The band gap of Mg2ZnCdS4 (P3m1) should come to 3.051 eV, within 0.030 eV. Runs with PBE in VASP 6.6.1 search for the thickness of a film with (11-20) faces that gives it. Runs are possible only at 4, 6, 8.1 and 10.1 Å.

The search starts at 6 Å, which gives 2.636 eV. The result is too low. To find the direction, a second run is made at 4 Å, which gives 3.031 eV. The target, 3.051 eV, is reached within tolerance, so the search ends here after two runs.